The question was at which strain along [100] under uniaxial stress the minimum direct gap of AlGaO3 (Cm) would reach 5.47 eV, within 0.01 eV. Calculations with GLLB-SC in GPAW 26.7.0 were used to answer it. Before these calculations, the structures had been relaxed with a different method, PBE. No settings other than 0, +1.5, +3 and +4.5 % could be used for the runs.

The first run, at +1.5 %, gave 5.58 eV. The value was too high. Since one run alone did not indicate the direction, a second one followed at +3 %, giving 5.52 eV. The last two runs, joined by a straight line, pointed to about +4.2 %. The next run was therefore made at +4.5 %, the nearest setting available, and gave 5.47 eV. Since the value was within the tolerance, the search concluded, having required three runs in all.